The band gap of Sc2SeO2 (I4/mmm) depends on the pressure. The aim is a value of 1.17 eV, within 0.01 eV. The runs use PBEsol in VASP. Calculations are available only at 0, 3, 6 and 9 GPa.

The search starts at 0 GPa. The result is 1.14 eV.

The first run used an extreme setting. Its value was too low. Only settings on one side remain. The next run uses 3 GPa. It gives 1.17 eV. The result matches the target of 1.17 eV within the tolerance. No further run is needed.